Finding the right strain along [111] under uniaxial stress for the Fermi velocity of CrRh3 (Cu3Au type)

In this part we want to find the strain along [111] under uniaxial stress at which the Fermi velocity of CrRh3 (Cu3Au type) reaches 4.98 ×10⁵ m/s, within 0.02 ×10⁵ m/s. To answer this we ran calculations with r2SCAN in VASP. The runs were limited to 0, +1.2, +2.4 and +3.6 %, so no other settings were available to us.

At 0 %, the result is 5.08 ×10⁵ m/s. The value from the first run, at the extreme setting, was too high. With only one direction left to go, we moved on to +1.2 %. This run gave 5.01 ×10⁵ m/s. The last step went the right way but not far enough, so we went on to +2.4 %. It gives 4.92 ×10⁵ m/s. In the end no setting worked. The settings +1.2 % and +2.4 % are neighbours, and 4.98 ×10⁵ m/s falls between their results, yet both miss the tolerance. The nearest is +1.2 %, giving 5.01 ×10⁵ m/s, and a linear interpolation puts the target at roughly +1.6 %.

For reference, the following table collects every run described above in the order they were done.

| strain (%) | mean Fermi velocity (×10⁵ m/s) |
|---|---|
| 0 | 5.08 |
| 1.2 | 5.01 |
| 2.4 | 4.92 |